Using rev-vdW-DF2 in Quantum ESPRESSO, we calculate the formation energy of 14 crystals of space group Cm one at a time until one reaches −0.29 eV/atom, within 0.05 eV/atom. We already know the mean atomic mass of every candidate, as the table shows.

```
candidate	mean atomic mass (u)
MoSnSe2S2	72.79
GeBiSbSe4	102.75
CdPbTe2	143.70
GeBiSbTe4	130.54
Sn4AsClF4	66.12
W4Te7Se	142.29
I3ClF12	40.26
Zr2Se3S	75.24
InGeSbTe4	117.09
Bi6Te3Se4S2	134.45
CdPbS2	95.93
Ge2BiSb3S8	69.71
CdPbSe2	119.39
Mo2Te3S	101.13
```

Earlier results on crystals of space group Cm point to a trend: where the mean atomic mass is higher, the formation energy is mostly higher. This trend guides the choice.

For Zr2Se3S, our first candidate, the formation energy is −1.45 eV/atom.

The value is too low. Next comes CdPbTe2, whose mean atomic mass of 143.70 u is higher, and it gives −0.23 eV/atom.

Joining the last two results with a straight line, we expect the target near a mean atomic mass of 140.33 u. The nearest candidate left is W4Te7Se, with 142.29 u. It yields −0.08 eV/atom.

W4Te7Se goes the wrong way. The rule of thumb fails here, and other factors besides the mean atomic mass matter. We need a lower value, so we choose GeBiSbTe4, with a lower mean atomic mass of 130.54 u. Its result is −0.15 eV/atom.

Linear estimate: a mean atomic mass of about 107.04 u. Among the remaining crystals, GeBiSbSe4 (102.75 u) comes nearest, and its result is −0.29 eV/atom.

This is the crystal we are looking for, so the search stops here.